The task is to find, among 13 crystals of space group Cmmm, one whose maximum zone-centre phonon frequency without LO shift is 634 cm⁻¹ to within 10 cm⁻¹. Each candidate is calculated in turn with PET-OMAD-S in UPET. The table below lists the volume per atom of each candidate, taken from earlier calculations.

| candidate | volume per atom (Å³) |
|---|---|
| HfNb7N8 | 10.61 |
| Al3Ni5 | 11.32 |
| W3MoSi8 | 13.35 |
| Ta4Si3Ge | 15.67 |
| Al3Pt5 | 14.38 |
| Ti4Al3In | 16.43 |
| YTlBr4 | 37.54 |
| Al3Pd5 | 14.14 |
| TaNbW2Se8 | 21.80 |
| CsAsCl4 | 34.15 |
| MgCdF4 | 13.14 |
| W2Te3O3 | 23.03 |
| WMoSi4 | 13.32 |

Earlier results for crystals of space group Cmmm suggest a trend: a larger volume per atom usually comes with a lower maximum zone-centre phonon frequency without LO shift. The choice of candidates follows this trend. For Al3Pt5, our first candidate, the calculation gives 366 cm⁻¹. Since we are below the target, we move to a smaller volume per atom. The candidate is HfNb7N8 (10.61 Å³), and it gives 635 cm⁻¹. So this crystal fits the target within the tolerance, and we stop here.